# Search for a chosen electron affinity among single layers

An electron affinity of 3.78 eV, within 0.06 eV, is sought among 13 single layers. Candidates are calculated one after another with PBE+D3 in CP2K. The crystal structures had been relaxed with PBE+D3(BJ) before these calculations. Earlier calculations provide the band gap of all candidates. They are collected in the table below.

| candidate | band gap (eV) |
|---|---|
| CdBiClO2 | 3.2 |
| PbI2 | 2.6 |
| CaBiS2F | 0.7 |
| InClO | 2.6 |
| SnO | 3.0 |
| Bi2Te3 | 1.1 |
| GaSe | 2.0 |
| ZnCdBr4 | 3.4 |
| SnSe2 | 0.7 |
| CuCl2 | 1.0 |
| Bi2Sb4Te3Se6 | 0.8 |
| GaAgBr4 | 1.4 |
| InTe | 1.6 |

Earlier results for single layers suggest a rule. A larger band gap mostly comes with a smaller electron affinity. Candidates were chosen with this in mind. The search begins with Bi2Te3, which gives 4.19 eV. The value is too high. The search moves to a larger band gap. InTe, with 1.6 eV, gives 3.83 eV. This is the crystal that was looked for. No further crystals were checked.